At which biaxial strain in the (0001) plane would the density of Al2Ga2In3As7 (R3m) come to 5.046 g/cm³, within 0.007 g/cm³? This was determined by PBEsol calculations in VASP 6.6.1. Calculations could be carried out only at -1, -0.5, 0, +0.5 and +1 %.

The first run, at 0 %, gave 5.027 g/cm³.

Because stretching a crystal usually lowers its density, a result that was too low indicated which side to search next. The workflow ran −0.5 % and obtained 5.063 g/cm³. No available setting met the tolerance. Settings −0.5 % and 0 % were neighbours whose results bracketed the target of 5.046 g/cm³, yet both fell outside the tolerance. The closest result, 5.063 g/cm³, came from −0.5 %. Linear interpolation between them placed the target at about −0.26 %.